Calculations with PBE in Quantum ESPRESSO are used to identify which of 15 crystals that contain scandium reaches a mean nearest-neighbour distance of 2.1142 Å, within 0.0400 Å, by taking the candidates one at a time.

For each candidate, the mean atomic mass is known in advance, as shown in the following table.

```
candidate          mean atomic mass (u)
YScAl2N4 (Pmm2)                   30.48
Sc5Pb3 (P6_3/mcm)                105.80
ScMn6Ge6 (P6/mmm)                 62.34
LaScTa2O8 (P2)                    56.15
NaSc2AuO4 (C2/m)                  46.73
Sc2TiBiO6 (R3)                    44.28
ScZr3Si4 (Imm2)                   53.87
ScInSi2O7 (C2)                    29.81
Sc5PN4 (I4/m)                     31.18
Sc6GaN7 (R-3m)                    31.25
ScAl3B2N6 (P3m1)                  19.30
ScAlO3 (Cc)                       23.99
YSc2In2N5 (Immm)                  47.85
KScPBr (R3m)                      48.73
ScInBiN (P3m1)                    95.69
```

For crystals that contain scandium, earlier results suggest that the mean atomic mass and the mean nearest-neighbour distance tend to rise together: a higher mean atomic mass mostly comes with a larger mean nearest-neighbour distance. This guides the choice of candidates.

1. The search begins with ScAl3B2N6, which yields 1.7521 Å.
2. Since the value lies below the target, we turn to a crystal with a higher mean atomic mass, namely Sc2TiBiO6 with 44.28 u, and obtain 2.0557 Å.
3. If the last two results are joined by a straight line, the target falls at a mean atomic mass of about 49.09 u. The nearest candidate still available is KScPBr, at 48.73 u, with a result of 2.8468 Å.
4. Because the last value is too high, the next candidate should have a lower mean atomic mass. NaSc2AuO4, at 46.73 u, is chosen and yields 2.0777 Å.

This crystal is therefore the one the search was looking for.